## Li2Te (antifluorite): setting band gap by pressure

Li2Te (antifluorite): the pressure that gives a band gap of 2.292 eV within 0.020 eV is sought. Each run uses PBEsol in VASP 6.6.1. The available settings are 0, 2, 4 and 6 GPa, and no others can be run.

At 0 GPa the result is 2.336 eV.

Too high on the first run, which already used an extreme setting. The search can only continue on the opposite side. 4 GPa gives 2.160 eV.

Next setting 2 GPa, between 0 GPa and 4 GPa. Result: 2.244 eV.

The target of 2.292 eV is bracketed by the neighbouring settings 0 GPa and 2 GPa, yet both results miss the tolerance. The nearer one is 0 GPa, giving 2.336 eV. A straight line between them reaches 2.292 eV at about 1.0 GPa. No available setting meets the target.

The table below lists every run from this entry in order of execution.

| pressure (GPa) | band gap (eV) |
|---|---|
| 0 | 2.336 |
| 4 | 2.160 |
| 2 | 2.244 |